# Searching crystals that contain zinc for a target mean nearest-neighbour distance

Among 12 crystals that contain zinc, we look for one with a mean nearest-neighbour distance of 2.6249 Å, to within 0.0300 Å. Candidates are calculated one after another with PBE in SIESTA. The mean atomic mass of each candidate is already known and is listed below.

| candidate | structure | mean atomic mass (u) |
|---|---|---|
| Zn2NiCu | P4/mmm | 63 |
| Sc2Zn4CoPb4 | Pmm2 | 113 |
| CaZn2O3 | C2 | 36 |
| MgZnO2 | P4/mmm | 30 |
| ZnSiN2 | P3m1 | 30 |
| MgZn3O4 | Amm2 | 36 |
| Cu2ZnSnS4 | Pmn2_1 | 55 |
| ZnSnO3 | C2/m | 46 |
| Zn3Cd5Te8 | Cm | 111 |
| ZnCd2S3 | Cmc2_1 | 64 |
| ZnCd7Te4S4 | R3m | 93 |
| Zn2AgPd | P2/m | 86 |

Earlier results hold a useful trend for crystals that contain zinc. Their mean nearest-neighbour distances mostly rise with their mean atomic masses, so a higher mean atomic mass points to a larger mean nearest-neighbour distance, and this guides the choice. For the first candidate, Zn3Cd5Te8, the result is 2.7758 Å. Too high, so we move to a lower mean atomic mass. For ZnCd7Te4S4, with 93 u, the result is 2.6188 Å. The match is within the tolerance, so the search over crystals is complete.